### The mean nearest-neighbour distance of crystals of space group R-3m and the search for a wanted value

Among 13 crystals of space group R-3m, the task is to identify a crystal whose mean nearest-neighbour distance equals 2.8013 Å within 0.0300 Å. Each candidate in turn is calculated with PBEsol in the unnamed code. For all candidates the mean atomic mass is available in advance, as shown below.

```
candidate   mean atomic mass (u)
Sc2C                          34
InAg2                        110
InCuTe2                      108
Cs2LiCoF6                     45
Mg3Sn2S2                      53
TiTaSi2                       71
MgCN2                         16
Zn3Ga2                        67
BaHgSe2                      124
AuSn2                        145
Sc2AsO                        45
Pb8Te4Se3S                   152
Mg4Al3In                      37
```

Earlier results for crystals of space group R-3m indicate that a higher mean atomic mass mostly goes together with a larger mean nearest-neighbour distance. The choice of candidates was based on this.

1. The search begins with BaHgSe2, for which the calculation gives 2.6277 Å.
2. This is too low, so a crystal with a higher mean atomic mass is tried next: AuSn2, whose mean atomic mass is 145 u. It gives 2.8020 Å.

This meets the target: AuSn2 has a value of 2.8020 Å, close enough to 2.8013 Å, found after two runs.